Here's a search for the biaxial strain in the (0001) plane at which HgS (P6_3mc) has a volume per atom of 25.44 Å³ (tolerance 0.04 Å³). All runs are Stillinger-Weber, done in LAMMPS. Only 0, +0.75, +1.5 and +2.25 % are available as settings for the runs, so intermediate values can't be checked directly.

I started at 0 % and got 25.13 Å³. The current value is too low, and stretching a crystal usually gives it more volume. That makes +0.75 % the sensible next step. It gave 25.33 Å³.

The linear estimate from the last two runs is about +1.16 %. I used the nearest available setting, +1.5 %, and got 25.53 Å³. So the search ends without a match. The results for +0.75 % and +1.5 % bracket 25.44 Å³, but both are outside the tolerance. The nearest is +1.5 % at 25.53 Å³, and a linear interpolation suggests the target would be reached at about +1.16 %.